Screening films with (111) faces for a target surface energy

I looked for a surface energy of 2.01 J/m², within 0.09 J/m², among 14 films with (111) faces. Each candidate was calculated in turn, using SevenNet-0 in SevenNet.

The table lists the mean nearest-neighbour distance of every candidate. These values come from earlier calculations.

| candidate | crystal structure | film | mean nearest-neighbour distance (Å) |
|---|---|---|---|
| Au(111) | fcc | 11.8 Å | 2.9495 |
| Co3W(111) | Cu3Au type | 8.3 Å | 2.4692 |
| Ru(111) | fcc | 6.5 Å | 2.5779 |
| Fe3Pt(111) | Cu3Au type | 6.5 Å | 2.4918 |
| PbF2(111) | fluorite | 3.5 Å | 2.5818 |
| Ir(111) | fcc | 15.5 Å | 2.6926 |
| FePd3(111) | Cu3Au type | 6.6 Å | 2.6654 |
| Li2Te(111) | antifluorite | 11.3 Å | 2.7895 |
| BaF2(111) | fluorite | 3.6 Å | 2.6967 |
| La3In(111) | Cu3Au type | 5.9 Å | 3.3321 |
| AlPt3(111) | Cu3Au type | 8.9 Å | 2.6850 |
| NiMo3(111) | Cu3Au type | 8.8 Å | 2.6166 |
| MgCd3(111) | Cu3Au type | 7.7 Å | 3.1391 |
| FeNi3(111) | Cu3Au type | 4.0 Å | 2.4106 |

For films with (111) faces, earlier results show a clear trend. A larger mean nearest-neighbour distance usually means a lower surface energy. So I picked candidates with that in mind.

First up was AlPt3(111). The result was 1.30 J/m². The result was below the target. So I went to a smaller mean nearest-neighbour distance and chose Co3W(111) (2.4692 Å). That gave 2.60 J/m². Drawing a straight line through the last two points gives a mean nearest-neighbour distance of roughly 2.5671 Å. Ru(111), at 2.5779 Å, is the nearest one left. It gave 2.65 J/m². The rule of thumb failed for Ru(111). Its result moved away from the target, so mean nearest-neighbour distance doesn't decide everything. The search went on. Since the result is too high, the next candidate should have a larger mean nearest-neighbour distance. We choose FePd3(111), with 2.6654 Å, and obtain 1.45 J/m². From the last two results, a linear estimate suggests a mean nearest-neighbour distance of about 2.6246 Å. So I ran NiMo3(111), whose mean nearest-neighbour distance of 2.6166 Å is closest. That gave 2.08 J/m². That matches 2.01 J/m² within the tolerance. This is the one. It took five runs.